Locating a crystal with a chosen ionisation energy among sheets that contain zirconium

Aim of this experiment: find, among 11 sheets that contain zirconium, one with an ionisation energy of 7.05 eV (tolerance 0.05 eV). Method: HSE06 in VASP, one candidate after the other. The crystal structures had been relaxed with PBE before these calculations.

For each candidate, the band gap is known from previous calculations, as listed here.

```
candidate      band gap (eV)
Zr4Te3SeS4              0.46
ZrHfSeS3                1.66
ZrHf2Se3S3              1.49
ZrSn2S6                 1.84
Zr3Se5S                 1.26
Zr2SeS3                 1.58
ZrSn3Se8                0.88
Zr2Se3S                 1.25
ZrHf3Se8                1.27
Zr3SnS8                 0.89
Zr2Hf2TeSe3S4           1.00
```

Among sheets that contain zirconium, a larger band gap mostly goes with a higher ionisation energy, as earlier results show. We use this to choose which candidate to calculate. We start with Zr2Se3S and obtain an ionisation energy of 6.27 eV. Too low. The next candidate should have a larger band gap, so we take ZrSn2S6, whose band gap is 1.84 eV. Result: 7.54 eV. From a linear estimate through the two most recent results, the target should lie at a band gap of about 1.61 eV. The next candidate is Zr2SeS3, with 1.58 eV, and it gives 6.59 eV. A straight line through the last two results puts the target at a band gap of about 1.71 eV. Of the remaining candidates, ZrHfSeS3 (1.66 eV) comes nearest. It gives 6.70 eV. The search ran for four runs and did not find the wanted crystal. Both the rule that steered it and the results so far call for a band gap between 1.66 eV and 1.84 eV. The list of untried candidates contains no crystal with a band gap in that range. The closest result was that of ZrHfSeS3, 6.70 eV.